Our goal was a minimum direct gap of 1.39 eV, within 0.01 eV, for InSe (single layer). The question was which strain along the line at right angles to a shortest lattice vector under uniaxial stress gave this, and we found out by calculation with PBE in VASP 6.6.1. We restricted ourselves to -1.2, 0, +1.2 and +2.4 %, because no calculations could be carried out at any other setting.

We started at 0 % and got 1.46 eV. That was too high. To learn which way the value changed, we ran a second calculation at -1.2 %, which gave 1.53 eV.

A linear estimate from the last two runs put the target near +1.2 %. We used +1.2 %, the closest setting we could take, and obtained 1.39 eV. Since this was close enough to the target of 1.39 eV, no further runs were needed.